Our goal is a mean nearest-neighbour distance of 2.513 Å for CdS (zinc blende), within 0.001 Å, and the setting we can change is the pressure. We find it by running rSCAN calculations in GPAW. It helps to know from the start that runs are possible only at 0, 0.5, 1 and 2 GPa and at no setting in between.

The search starts at 1 GPa, where the result is 2.526 Å. Let us use what we know from physics. The current value is too high, and pressure usually brings the atoms closer together. That points us toward 2 GPa, and the calculation gives 2.513 Å. That result lies within the tolerance, and we can stop here. The search took two runs.